Runs with PBE in Quantum ESPRESSO 7.5 determine the pressure at which Fe6TeSe5 (R32) has a density of 7.08 g/cm³, within 0.04 g/cm³. Only the settings 0, 2, 4 and 8 GPa are available for this search.

The initial setting is 0 GPa, and the result is 6.67 g/cm³.

The value so far is too low. Since pressure raises the density, the search moves to 2 GPa, which gives 6.89 g/cm³.

A straight line through the two latest results meets the target near 3.7 GPa. The closest available setting is 4 GPa, which gives 7.10 g/cm³.

This result is close enough to 7.08 g/cm³, and the search ends after three runs.

The runs above are summarized in the next table, in the order in which they took place.

```
pressure (GPa),density (g/cm³)
0,6.67
2,6.89
4,7.10
```